This part of the data set asks which of 11 crystals that contain strontium has a transverse speed of sound of 4.22 km/s, within 0.06 km/s. The transverse speed of sound is calculated for one candidate at a time with MACE-MPA-0 in MACE 0.3.16.

For every candidate, the mean atomic mass is already known. It is given in the following table.

\begin{tabular}{lrr}
\hline
candidate & structure & mean atomic mass (u) \\
\hline
BaSrCu6O8 & Immm & 45.89 \\
BaSr2Sn3O9 & Cmmm & 54.18 \\
SrPbO2 & P-3m1 & 81.70 \\
BaSrRu2O6 & Amm2 & 52.31 \\
SrCaO2 & Pnma & 39.92 \\
Ba2SrCaTi4O12 & I4/mmm & 39.29 \\
Sr2CaSe3 & P-3m1 & 75.37 \\
Sr2NbSnO6 & P4/m & 48.29 \\
Ba2SrHf2TiO9 & Cmmm & 60.74 \\
Sr3TiO5 & I4/mcm & 43.41 \\
SrHf2PbO6 & Fm-3m & 74.78 \\
\hline
\end{tabular}

Within crystals that contain strontium, previous results show an opposite trend between the two properties: as the mean atomic mass increases, the transverse speed of sound mostly decreases. The next candidate is chosen with this in mind. BaSrCu6O8 is calculated first, with a result of 2.66 km/s. That is below the target. The next candidate therefore has a lower mean atomic mass: SrCaO2, at 39.92 u, which gives 3.14 km/s. The last result is too low, so a crystal with a lower mean atomic mass is next: Ba2SrCaTi4O12, whose mean atomic mass is 39.29 u. It gives 4.35 km/s. This search did not find a matching crystal in three runs. Its results, read together with the search rule, place the wanted mean atomic mass between 39.29 u and 39.92 u. No untried candidate has a mean atomic mass within those bounds. The closest value obtained was 4.35 km/s, for Ba2SrCaTi4O12.